### Searching crystals of four elements for a target shear modulus

The aim is to find, among 12 crystals of four elements, a crystal whose shear modulus is 73 GPa within 4 GPa. Each candidate is calculated in turn with PBEsol in VASP.

Earlier calculations supply the volume per atom for all candidates, which are listed here.

| candidate | structure | volume per atom (Å³) |
|---|---|---|
| CaMg2CdS4 | Cm | 24.90 |
| SnPb2Se2S | Immm | 26.84 |
| SrGe2PbO6 | Fm-3m | 11.20 |
| MgSiSbAs | I2_12_12_1 | 26.47 |
| CuSeCN | R3m | 19.22 |
| BaHf2SnO6 | Pmm2 | 14.14 |
| LiMgPdSn | F-43m | 16.60 |
| Ba2TiMoO6 | Fm-3m | 12.72 |
| SiGe2SnO8 | Pm | 9.69 |
| NbAu3Te3Se | R3m | 28.87 |
| MgZnCd2Se4 | Amm2 | 26.15 |
| SrCaMg4Sb4 | C2/m | 28.81 |

The choice rests on earlier results for crystals of four elements, in which a larger volume per atom mostly comes with a lower shear modulus.

First up is SrCaMg4Sb4, with a result of 27 GPa. That lies below the target. Choosing a smaller volume per atom leads to CuSeCN, at 19.22 Å³, which gives 15 GPa. CuSeCN goes the wrong way, which shows that volume per atom is not all that matters. The search continues from here. Since the value is too low, SiGe2SnO8 follows, with its smaller volume per atom of 9.69 Å³. The result is 129 GPa. A linear estimate puts the target near a volume per atom of 14.37 Å³, so BaHf2SnO6, the nearest remaining at 14.14 Å³, comes next. The result is 74 GPa. It is therefore the crystal that was sought, and no further candidates need checking.